**Screening crystals that contain aluminium for a given mean nearest-neighbour distance**

The goal is a crystal with a mean nearest-neighbour distance of 2.500 Å. A deviation of up to 0.020 Å is accepted. There are 15 crystals that contain aluminium to choose from. We calculate them one by one with PBEsol in the unnamed plane-wave code.

We already know the mean atomic mass of every candidate. The values are listed here.

| candidate | mean atomic mass (u) |
|---|---|
| ScAlN2 (P3m1) | 24.99 |
| Al3Ga4Sb7 (R3m) | 86.58 |
| Sc2AlIn2N5 (C2/m) | 41.66 |
| NbAlC (R3m) | 43.97 |
| LiAlO2 (R-3m) | 16.48 |
| Al2Ga4P3N3 (Pm) | 38.98 |
| LaAl2SbO6 (P4/mmm) | 41.06 |
| AlWSe2S2 (Cmmm) | 72.15 |
| AlGa4InAs6 (Cm) | 72.52 |
| LaAl2AsO6 (R32) | 36.38 |
| MnAlCo2 (Heusler) | 49.95 |
| Mn6AlAgC2 (P4/mmm) | 48.85 |
| ScAl3O6 (Cm) | 22.19 |
| AlCd2AgSe4 (I-42m) | 84.44 |
| MnAl2B6 (R-3m) | 19.31 |

Earlier results for crystals that contain aluminium show that those with a higher mean atomic mass mostly have a larger mean nearest-neighbour distance. This guides the choice of candidate.

The search begins with MnAl2B6, which gives a mean nearest-neighbour distance of 1.903 Å.

The value falls short of the target. A higher mean atomic mass is called for. AlGa4InAs6 has 72.52 u and gives 2.461 Å.

Since the result is too low, AlCd2AgSe4 comes next. Its mean atomic mass of 84.44 u is higher. The calculation gives 2.488 Å.

This meets the target of 2.500 Å, so the search ends here.